The target is an ionisation energy of 5.43 eV, within 0.10 eV. The candidates are 12 films that contain cadmium. Each is calculated in turn with PBEsol in the unnamed code. The band gap of every candidate is known from earlier calculations. It is shown below.

| candidate | crystal structure | film | band gap (eV) |
|---|---|---|---|
| Cd5Te3Se2(100) | I-4m2 | 4.5 Å | 1.746 |
| CsCd4As3(11-20) | R-3m | 9.0 Å | 0.201 |
| Mn3Cd2Te5(11-20) | R3m | 4.5 Å | 0.366 |
| Zn2CdSe2S(11-20) | P3m1 | 10.1 Å | 1.669 |
| CdSnO3(11-20) | R3c | 11.1 Å | 0.744 |
| Zn3CdO4(100) | – | 11 Å, Cd at the surface | 0.659 |
| CdPb3Te4(11-20) | R-3m | 9.0 Å | 0.820 |
| CdHg4Te4Se(11-20) | R3m | 6.8 Å | 0.820 |
| Cs4CdAsP(11-20) | R3m | 6.2 Å | 0.528 |
| K2ZnCdBi2(11-20) | P-6m2 | 4.8 Å | 1.017 |
| CdHClO(11-20) | P6_3mc | 7.3 Å | 3.007 |
| Mg2CdHgTe4(11-20) | P3m1 | 9.2 Å | 1.657 |

The choice rests on earlier results for films that contain cadmium. There, a larger band gap mostly comes with a higher ionisation energy. We start with CsCd4As3(11-20). The result is 3.99 eV. Too low. The next candidate needs a larger band gap. We take K2ZnCdBi2(11-20), at 1.017 eV. The result is 3.62 eV. The value for K2ZnCdBi2(11-20) moved further from the target. The tendency with band gap does not hold here. The search proceeds. Since the value is too low, Cd5Te3Se2(100) follows, with its larger band gap of 1.746 eV. The result is 5.41 eV. The result meets 5.43 eV. So this crystal is the answer.